**Screening crystals of space group Amm2 for a chosen transverse speed of sound**

Our goal is to find, among 17 crystals of space group Amm2, a crystal with a transverse speed of sound of 1.364 km/s, to within 0.100 km/s. The transverse speed of sound is calculated with MACE-MPA-0 in MACE 0.3.16, one candidate at a time. We start from what earlier calculations tell us about the volume per atom of each candidate:

| candidate | volume per atom (Å³) |
|---|---|
| Li2NbVO6 | 13.976 |
| YTi2CoH6 | 8.600 |
| Ba2SiGe | 32.590 |
| ScZrAgHg5 | 21.578 |
| Hf3VCN3 | 11.198 |
| TaNb4N5 | 10.911 |
| Mg5Al3 | 20.184 |
| Ta5V3N8 | 9.934 |
| Co3Pd2MoSi3 | 12.386 |
| Mn3CuAu2Sn2 | 16.896 |
| Zr3VCN3 | 11.553 |
| Al3CoNi4Si2 | 11.490 |
| SrY4PbO8 | 15.563 |
| La2Al4Ag3Pd3 | 19.666 |
| Ti3VCN3 | 9.364 |
| Ni2Cu3AgSn2 | 14.730 |
| PdWMoSi3 | 14.011 |

Earlier results for crystals of space group Amm2 show that those with a larger volume per atom mostly have a lower transverse speed of sound, and we use this to guide the choice.

1. The first candidate is La2Al4Ag3Pd3, which gives 2.329 km/s.
2. The result exceeds the target, so a larger volume per atom is needed. ScZrAgHg5 has 21.578 Å³ and gives 1.356 km/s.

That settles it: this is the crystal we were looking for, found after two runs.